This report tracks a search among 9 crystals of space group P4/mmm for a minimum direct gap of 3.92 eV within 0.10 eV, using SCAN in GPAW, one candidate per run.

The table lists the volume per atom of each candidate as obtained in earlier calculations.

| candidate | volume per atom (Å³) |
|---|---|
| Li4BN2Cl | 17.26 |
| CaTaNO2 | 12.70 |
| Sr2SeS | 29.14 |
| Ba2SeS | 35.08 |
| Ca2SeS | 24.58 |
| BaTaNO2 | 13.79 |
| Cs2IBr | 44.09 |
| Pb2SeS | 27.76 |
| Cs2HBr | 34.53 |

For crystals of space group P4/mmm, earlier results link a larger volume per atom mostly to a larger minimum direct gap. The next candidate is chosen accordingly. We start with Li4BN2Cl. Its minimum direct gap comes out as 2.86 eV. This is too low, so next is a crystal with a larger volume per atom: Ca2SeS, with 24.58 Å³. It gives 2.66 eV. The result for Ca2SeS moved away from the target, against the rule of thumb, so volume per atom is not all that counts. The search continues. Since the value is too low, we pick Cs2HBr, whose volume per atom is larger at 34.53 Å³. The result is 3.90 eV. This crystal fits the target within tolerance, so the search stops here.